# The band gap of Li3AlH6 (R-3) as a function of the strain along [0001] under uniaxial stress

A search was made for the strain along [0001] under uniaxial stress at which the band gap of Li3AlH6 (R-3) equals 3.601 eV to within 0.009 eV, using PBE+D3(BJ) as implemented in SIESTA 5.4.2. Calculations are available only at 0, +1, +2 and +3 %, so the search is confined to these settings.

The search begins at 0 %, where the value is 3.665 eV. With the first run placed at one end of the range of settings and its result too high, the remaining candidates all lay on one side, and the following run, at +2 %, gave 3.544 eV. A linear estimate based on the two most recent runs places the target near +1.1 %, so the next calculation is made at +1 %, the closest available setting. It yields 3.607 eV. This is close enough to the target of 3.601 eV, and the search ended after three runs.